**Finding the thickness of a film with (11-20) faces at which LiCuBrCl (P3m1) reaches a target minimum direct gap**

For LiCuBrCl (P3m1), we look for the thickness of a film with (11-20) faces that brings the minimum direct gap to 2.310 eV, within 0.030 eV. The runs are done with PBEsol in the unnamed code. Runs can only be done at 3.9, 7.8, 11.6 and 15.5 Å. Nothing in between is available.

Starting at 15.5 Å, the calculation returns 1.853 eV.

Run 1 was at an end of the available range. The value was too low. The search continues on the one remaining side. Setting 11.6 Å gives 2.313 eV.

That is close enough to the target of 2.310 eV, so the search stops here after two runs.